The lattice parameter c of Zn6SeS5 (P-4m2) should come to 17.924 Å, within 0.090 Å. I searched for the share of S replaced by Te that does this, using Stillinger-Weber in LAMMPS. The calculations can only be done at 0, 40, 60, 80 and 100 %, so those are the values to pick from.

At 0 %, the result was 16.363 Å. The first run used a setting at one end of the range, and its value was too low. So only settings on one side are left. Next I tried 60 %. It gives 17.584 Å.

From the last two runs, a linear estimate gives roughly 77 %. So I ran 80 %, the nearest setting. That gave 17.910 Å. This lies within the tolerance of the target. The search took three runs.